## Selecting among films that contain aluminium by net spin moment per atom

The question is which of 9 films that contain aluminium has a net spin moment per atom of 0.46 μB, within 0.04 μB. The net spin moment per atom is calculated with r2SCAN in VASP, for one candidate at a time. All structures had first been relaxed with PBE. For each candidate, the density of states near the Fermi level is already known from earlier calculations. The following table gives these values.

```
candidate        crystal structure                    film  DOS within 0.2 eV of the Fermi level (states/eV per atom)
Al2Fe3Ru3(110)                   –  8 Å, Ru at the surface                                                       0.80
AlFe3(110)                       –  8 Å, Fe at the surface                                                       0.78
Al2Co3Ge(100)                    –  8 Å, Ge at the surface                                                       0.57
Al2CoPtRu2(110)               P4mm                   6.2 Å                                                       0.61
Al2CoRh(110)                P4/mmm                   8.3 Å                                                       0.33
AlFe(110)                CsCl type                   8.2 Å                                                       0.65
AlFe2W(110)                Heusler                   6.2 Å                                                       0.96
AlCoAg(11-20)                 P3m1                   4.2 Å                                                       0.60
VAl3(100)                   I4/mmm                   7.5 Å                                                       0.49
```

Earlier work on films that contain aluminium gives a rule. A higher density of states near the Fermi level mostly means a larger net spin moment per atom. The search follows this rule.

The first calculation is for AlFe(110). Its net spin moment per atom is 1.10 μB. The value is too high. So the search moves to a lower density of states near the Fermi level. The next candidate is VAl3(100) (0.49 states/eV per atom), which gives 0.21 μB. By a linear estimate, the target needs a density of states near the Fermi level of about 0.53 states/eV per atom. Among the remaining crystals, Al2Co3Ge(100) is closest (0.57 states/eV per atom). It gives 0.72 μB. No crystal met the target. The search rule and the computed values together suggest a density of states near the Fermi level of 0.49 states/eV per atom to 0.57 states/eV per atom. Every untried candidate lies outside this range. In total, three runs were made. The closest result was 0.21 μB, obtained for VAl3(100).